The aim is to identify, among 8 point defects in crystals that contain magnesium, one whose defect formation energy equals 1.119 eV within 0.200 eV. Each candidate is calculated separately in SIESTA using PBE.

Previous calculations give the following values of the maximum shift of a host atom for the candidates.

```
candidate  crystal structure                                               defect  max. shift of a host atom (Å)
Y2MgTe4                P-6m2                   Y-on-Mg antisite, cell of 28 atoms                          0.211
Mg4InSb                 R-3m                  Mg-on-In antisite, cell of 24 atoms                          0.027
MgAlInO4                 R3m                    Al interstitial, cell of 29 atoms                          0.879
Mg2ZnO3                P-3m1                  Mg-on-Zn antisite, cell of 24 atoms                          0.022
MgZnO2                  P3m1  O vacancy (next to 3 Mg and 1 Zn), cell of 35 atoms                          0.297
Mg3ZnF8                 Pmmm    Zn-on-Mg antisite (site 2 of 3), cell of 36 atoms                          0.034
MgGeN2                   R3m                    Ge interstitial, cell of 29 atoms                          1.632
MgO                 wurtzite                    Cu interstitial, cell of 37 atoms                          0.931
```

In earlier results for point defects in crystals that contain magnesium, those with a larger maximum shift of a host atom have, for the most part, a higher defect formation energy. The selection of candidates takes this into account.

For the first candidate, the Cu interstitial in MgO, the calculation yields 5.126 eV. That is too high, so the next candidate has a smaller maximum shift of a host atom: the Zn-on-Mg antisite in Mg3ZnF8, at 0.034 Å. It gives 3.503 eV. Too high, so the Mg-on-Zn antisite in Mg2ZnO3 is tried next, with a smaller maximum shift of a host atom of 0.022 Å. Its result is -2.709 eV. Too low. The search turns to the Mg-on-In antisite in Mg4InSb, whose maximum shift of a host atom of 0.027 Å is larger, and finds 1.200 eV. The deviation from the target is within the tolerance, which identifies this crystal as the one sought.